**Notes on strain along [0001] under uniaxial stress and the target median optical transition energy of Bi2TeSe2 (R-3m)**

Question: at which strain along [0001] under uniaxial stress does the median optical transition energy of Bi2TeSe2 (R-3m) reach 3.03 eV, within 0.01 eV? Calculations with HSE06+D3 in VASP are used to find out. We can set up runs at 0, +1.2, +2.4 and +3.6 % and at no other setting.

Beginning with 0 %, the value comes out at 2.98 eV. With the first run at the end of the range and the result too low, the search can only go one way. +1.2 % comes next and gives 3.03 eV. Close enough to 3.03 eV. Stopped after two runs.